The goal is a minimum direct gap of 1.017 eV for Ga2TeSe (single layer), within 0.010 eV. We vary the strain along a shortest lattice vector under uniaxial stress and calculate each setting with PBEsol in Quantum ESPRESSO. The crystal structures used here are relaxed beforehand with PBE. We can run the calculations only at 0, +1.5, +3 and +4.5 %.

The first run, at 0 %, gives 1.168 eV. Our first run sits at an extreme setting, and its value comes out too high. Only settings on one side remain, so we try +1.5 % next, which gives 1.103 eV.

Fitting a straight line to the last two runs puts the target near +3.5 %. We take +3 %, the closest setting, which yields 1.044 eV. Since the last step helps but is too small, we go on to +4.5 % and obtain 0.991 eV. The search ends without a match. The neighbouring settings +3 % and +4.5 % bracket 1.017 eV, yet both results miss the tolerance. +4.5 % comes closest at 0.991 eV, and linear interpolation between the two puts the target at about +3.8 %.